### Selecting a crystal with a target gap between filled and empty levels from selenium-doped crystals that contain sulfur

We searched 14 selenium-doped crystals that contain sulfur for a crystal whose gap between filled and empty levels equals 1.46 eV to within 0.06 eV, calculating one candidate at a time with r2SCAN+rVV10 in the unnamed code.

Values of the distance to the site's neighbours from earlier calculations are given for all candidates in the table that follows.

```
candidate    crystal structure                      defect  mean distance to neighbours (Å)
SiS2                 CdI2 type  Se-doped, cell of 54 atoms                            2.422
Sn2Sb2Te4S               P-3m1  Se-doped, cell of 36 atoms                            3.052
Mo4Te5S3                    Cm  Se-doped, cell of 24 atoms                            2.548
GeS2                  P4_2/nmc  Se-doped, cell of 24 atoms                            2.355
Ga2TeS2                 I4_1md  Se-doped, cell of 30 atoms                            2.369
GeS                       Pnma  Se-doped, cell of 32 atoms                            2.544
WMo3Te4S4                 P3m1  Se-doped, cell of 48 atoms                            2.559
Ag2HgGeTe3S                 Cm  Se-doped, cell of 32 atoms                            2.514
Cu2SiS3                 Cmc2_1  Se-doped, cell of 36 atoms                            2.353
ZnS                     P6_3mc  Se-doped, cell of 36 atoms                            2.632
Sb2S3                     Pnma  Se-doped, cell of 40 atoms                            2.801
HfPtSn2S8                 P3m1  Se-doped, cell of 36 atoms                            2.667
Cu2ZnSnS4                I-42m  Se-doped, cell of 32 atoms                            2.666
SnS2                     Fd-3m  Se-doped, cell of 24 atoms                            2.538
```

Earlier results for selenium-doped crystals that contain sulfur showed that those with a larger distance to the site's neighbours mostly had a smaller gap between filled and empty levels. This guided the choice of candidates.

The initial candidate, Se-doped Mo4Te5S3, gave a gap between filled and empty levels of 0.67 eV. The next candidate, Se-doped Cu2SiS3, was chosen for its smaller distance to the site's neighbours of 2.353 Å, because the previous value was too low. It gave 1.48 eV. The crystal Se-doped Cu2SiS3 met the target with 1.48 eV, after two runs.